# Finding the biaxial strain in the (001) plane that gives AlF3 (ReO3 type) the wanted mean nearest-neighbour distance

The question here is at which biaxial strain in the (001) plane the mean nearest-neighbour distance of AlF3 (ReO3 type) reaches 1.7909 Å, within 0.0020 Å. We answer it with r2SCAN calculations in VASP 6.6.1. The available settings are -2, -1, 0, +1 and +2 %, and no others can be run.

Our first run is at 0 %, with a result of 1.7961 Å. Given that stretching a crystal usually moves its atoms apart, and with the last value too high, the search moves on to −2 %. That run gives 1.7716 Å. Since the target falls between −2 % and 0 %, the next run is at −1 %, in between. The result is 1.7839 Å. The search ends without a match. The target of 1.7909 Å lies between the results for −1 % and 0 %, which are neighbouring settings, but neither result is within the tolerance. The closest is 0 % with 1.7961 Å. A straight line between the two results would reach the target at about −0.4 %.

Every run from the steps above, in order:

| strain (%) | mean nearest-neighbour distance (Å) |
|---|---|
| 0 | 1.7961 |
| −2 | 1.7716 |
| −1 | 1.7839 |